The task is to find the strain along [010] under uniaxial stress at which La3Al2FeO9 (Cmmm) has a density of 6.632 g/cm³. A deviation of 0.006 g/cm³ is allowed. Each run uses r2SCAN in VASP. Settings in between cannot be run. The allowed settings are -1.6, -0.8, 0, +0.8 and +1.6 %.

A first run at -1.6 % gives 6.661 g/cm³. So far the result is too high. Since stretching a crystal usually lowers its density, we move to -0.8 %. The result is 6.633 g/cm³. The tolerance is met. The search took two runs in total.